A search of crystals that contain titanium by density of states near the Fermi level

The question is which of 9 crystals that contain titanium has a density of states near the Fermi level of 0.547 states/eV per atom, within 0.050 states/eV per atom. I calculated the density of states near the Fermi level for one candidate at a time, with PBE in SIESTA. Each candidate's mean nearest-neighbour distance is known from earlier calculations, as follows:

```
candidate	structure	mean nearest-neighbour distance (Å)
HfTiN	Cmmm	2.144
TiPbN2	R-3m	2.272
ZrTi2MoGe4	C2/m	2.599
TiPd	CsCl type	2.748
Ti3PtGe4	Pm	2.639
TiVSi	half-Heusler	2.607
Ti3Ga4Mo3	Amm2	2.553
TiTaC2	R-3m	2.202
TiTa	P-3m1	2.892
```

Earlier results for crystals that contain titanium show that those with a larger mean nearest-neighbour distance mostly have a higher density of states near the Fermi level. I used that to choose among the candidates.

I started with Ti3Ga4Mo3, which gives 0.448 states/eV per atom.

That is too low. So the next candidate has a larger mean nearest-neighbour distance: TiVSi, at 2.607 Å. It gives 1.014 states/eV per atom.

A straight line through the last two points suggests a mean nearest-neighbour distance of about 2.562 Å. So I took ZrTi2MoGe4, at 2.599 Å, the closest remaining match. That gives 0.564 states/eV per atom.

That settles it, after three runs in total.